Target: density of LaSb (rock salt) equal to 6.68 g/cm³, within 0.02 g/cm³. The biaxial strain in the (001) plane needed is found from PBEsol calculations in the unnamed code. The available settings are limited to -3, -2, -1 and 0 %.

Starting at -1 %, a value of 6.56 g/cm³ is found.

The value so far is too low. Since stretching a crystal usually lowers its density, the next setting was taken on the side this indicates: -3 %, which gave 6.81 g/cm³.

A straight line through the last two runs reaches the target at about -2.0 %. The nearest available setting, -2 %, gives 6.68 g/cm³.

The result lies within the tolerance of the target, so the search was ended after three runs.